### Screening films that contain silicon by ionisation energy

Here, 11 films that contain silicon are candidates. One of them should have an ionisation energy of 4.271 eV, within 0.090 eV. The candidates are calculated one by one with WC, using Quantum ESPRESSO. The crystal structures were relaxed beforehand with PBE. This is a different method.

Earlier work provides band gap for each candidate, as listed in the following table.

```
candidate,crystal structure,film,band gap (eV)
TiSiC2(11-20),R3m,9.6 Å,0.747
Y2Si2SO6(110),–,"11 Å, S at the surface",4.119
LiSi2N3(110),–,"9 Å, Li at the surface",3.596
LiAgSi4N6(110),–,"9 Å, Ag at the surface",1.885
Si3N4(0001),P6_3/m,7.3 Å,1.847
SiGe(110),zinc blende,"4.0 Å, H-capped",2.079
Y2Si2SeO6(110),–,"11 Å, Se at the surface",3.837
Y2Si2O7(110),–,"11 Å, O at the surface",4.223
NaLiSi4N6(110),–,"9 Å, Na at the surface",3.108
TiSiO4(100),Cmmm,6.3 Å,3.089
LiCuSi4N6(110),–,"9 Å, Cu at the surface",2.570
```

Among films that contain silicon, a larger band gap has mostly been found together with a higher ionisation energy. The choice of candidates is guided by this.

A first calculation is made for Y2Si2SeO6(110). It gives 6.462 eV. This is too high. So a crystal with a smaller band gap is taken next: LiAgSi4N6(110), with 1.885 eV. It gives 4.726 eV. The result is too high. A smaller band gap is therefore sought. Si3N4(0001) is chosen (1.847 eV), and it gives 5.795 eV. The result for Si3N4(0001) does not follow the rule of thumb. It is further from the target. More than the band gap must matter. The search continues. Since the last result is too high, the next candidate has a smaller band gap: TiSiC2(11-20), at 0.747 eV, giving 4.253 eV. This crystal is accordingly the one looked for, and no further crystals are examined.